Which of 14 crystals of four elements comes to a shear modulus of 28.13 GPa, within 1.00 GPa? Calculations with PET-OMAD-S in UPET, made one candidate at a time, answer this.

The mean nearest-neighbour distance of each candidate is known from earlier calculations and is listed in the following table.

```
candidate    structure  mean nearest-neighbour distance (Å)
TiTaAlW          F-43m                                 2.75
Zn2CdHgTe4         R3m                                 2.69
AlIn5As3P3          Cm                                 2.50
YAl2GaN4         P-42m                                 1.97
CaScGeH          P-6m2                                 2.36
GaIn3Sb3N         Pmm2                                 2.54
Si6GeSn4C       Pmn2_1                                 2.34
Ga3InSb3As         R3m                                 2.58
TiMoCN            P3m1                                 2.14
Zr2AlRh4Bi        R-3m                                 2.63
LiAl3Ag2Te6       P31m                                 2.73
Li4HgRh2Si         R3m                                 2.47
NaAgHgTe2        P-4m2                                 2.88
AlIn3Sb3P         P3m1                                 2.67
```

In earlier results for crystals of four elements, those with a larger mean nearest-neighbour distance mostly had a lower shear modulus. I relied on this when choosing the next candidate.

A first calculation for Ga3InSb3As gave 25.71 GPa.

This is too low, so I turned to a crystal with a smaller mean nearest-neighbour distance: GaIn3Sb3N, whose mean nearest-neighbour distance is 2.54 Å. It gave 20.27 GPa.

Contrary to the rule, GaIn3Sb3N took the value further from the target, which shows that the mean nearest-neighbour distance alone does not decide. To bring the value up, I chose AlIn5As3P3, whose mean nearest-neighbour distance is smaller at 2.50 Å. Its result was 28.57 GPa.

That places the crystal within the tolerance, and the search among the candidates ended there.